### Finding the thickness of a film with (001) faces that gives TiAu2 (I4/mmm) the wanted density of states near the Fermi level

For TiAu2 (I4/mmm), I look for the thickness of a film with (001) faces that brings the density of states near the Fermi level to 1.26 states/eV per atom, with a tolerance of 0.01 states/eV per atom. Each run is a PBEsol calculation in GPAW. I can only run the calculation at the following settings: 4.2, 8.5, 12.7 and 16.9 Å.

At 8.5 Å the calculation gives 1.15 states/eV per atom.

This falls short of the target. To learn which way the value moves, I need a second run, and at 16.9 Å I get 0.97 states/eV per atom.

The direction was wrong. On the other side, at 4.2 Å, the value is 1.26 states/eV per atom.

The result is close enough to the target, so I end the search after three runs.

The table below lists all the runs I have just described, in the order in which I made them.

```
thickness (Å)  DOS within 0.2 eV of the Fermi level (states/eV per atom)
8.5                                                                 1.15
16.9                                                                0.97
4.2                                                                 1.26
```